The volume per atom of B2AsN (P-4m2) depends on the biaxial strain in the (110) plane. Target: 9.35 Å³, tolerance 0.01 Å³. Each run is a PBEsol calculation in VASP 6.6.1. We can run at -1, -0.5, 0, +0.5 and +1 % and at no other setting.

First run, at +0.5 %: 9.52 Å³. Current result: too high. From physics, stretching a crystal usually gives it more volume. So the search moves to -0.5 %. Result: 9.39 Å³. By a straight line through the last two results, the target lies at about -0.81 %. Closest setting: -1 %. It gives 9.32 Å³. The search ends without a match. -1 % and -0.5 % are neighbours, and their results bracket 9.35 Å³. Both miss the tolerance. The closest is -1 % at 9.32 Å³. Linear interpolation puts the target near -0.79 %.

Run log, in chronological order:

```
strain (%)  volume per atom (Å³)
0.5                         9.52
-0.5                        9.39
-1                          9.32
```